# The mean nearest-neighbour distance of crystals of space group P2/m and the selection of a candidate

To find which of 14 crystals of space group P2/m reaches a mean nearest-neighbour distance of 2.619 Å within 0.050 Å, the candidates are calculated one by one with PET-OMat-S in UPET 0.3.1. The following table gives the known mean atomic mass of every candidate.

| candidate | mean atomic mass (u) |
|---|---|
| Al3In3Ni2 | 68 |
| Li3CuB4C4 | 15 |
| Zn2GaAgO4 | 47 |
| TiNb5Co8Ag2 | 75 |
| TiNb5 | 85 |
| CaY2Te4 | 104 |
| NaCrTeS4 | 47 |
| ZrSi2GeO8 | 29 |
| BaCaMg4Bi4 | 111 |
| MnFeB8 | 20 |
| GaAlN2 | 31 |
| NaZnO4 | 25 |
| Cr3FeAs4 | 64 |
| MnFeCo3Pd3 | 76 |

Within crystals of space group P2/m, earlier results show that the mean nearest-neighbour distance is mostly larger where the mean atomic mass is higher. This tendency guides the selection. With GaAlN2 as the first candidate, the result is 1.756 Å. Too low a result points to a higher mean atomic mass, and TiNb5, at 85 u, is calculated next, yielding 2.826 Å. Linear estimation from the last two results gives a mean atomic mass of about 75 u. Of the remaining crystals, TiNb5Co8Ag2, at 75 u, lies nearest, and it yields 2.514 Å. A straight line through the last two results puts the target at a mean atomic mass of about 78 u. Of the candidates left, MnFeCo3Pd3 comes nearest at 76 u, and it gives 2.597 Å. This crystal is therefore the one that was sought.